Using PBEsol in VASP 6.6.1, we calculate the substitution energy of 12 cadmium-doped crystals one by one until we find a value within 0.07 eV of 0.42 eV. The table below lists the distance to the site's neighbours of each candidate, taken from earlier calculations.

| candidate | crystal structure | defect | mean distance to neighbours (Å) |
|---|---|---|---|
| TaNbAl6 | Cmmm | Cd-doped, cell of 32 atoms | 2.8463 |
| Y2InN3 | I4/mmm | Cd-doped, cell of 30 atoms | 2.4920 |
| Li3Ga2Ag3 | P-6m2 | Cd-doped, cell of 24 atoms | 2.8453 |
| AlGa2AsN2 | P3m1 | Cd-doped, cell of 24 atoms | 2.2477 |
| Ga3InN4 | P3m1 | Cd-doped, cell of 32 atoms | 2.1697 |
| Sb | R-3m | Cd-doped, cell of 32 atoms | 3.0593 |
| AlMoB | Cmcm | Cd-doped, cell of 30 atoms | 2.4748 |
| LaPtSb | half-Heusler | Cd-doped, cell of 24 atoms | 3.0151 |
| Al5As4P | R3m | Cd-doped, cell of 30 atoms | 2.5889 |
| Al3InSb3As | R3m | Cd-doped, cell of 32 atoms | 2.7347 |
| CaMg3 | Fm-3m | Cd-doped, cell of 32 atoms | 3.1616 |
| Al2Pt | antifluorite | Cd-doped, cell of 24 atoms | 2.6692 |

In earlier results for cadmium-doped crystals, candidates with a larger distance to the site's neighbours mostly showed a lower substitution energy. That trend guides the selection here.

First up is Cd-doped LaPtSb, with a calculated substitution energy of 1.80 eV. Too high. We move to a crystal with a larger distance to the site's neighbours, namely Cd-doped CaMg3 (3.1616 Å), which gives -0.28 eV. According to a straight line through the two most recent results, the target corresponds to a distance to the site's neighbours of about 3.1123 Å. The candidate closest to this value is Cd-doped Sb, with 3.0593 Å, and it produces 0.42 eV. This is close enough to the target, and the search among the candidates ends here after three runs.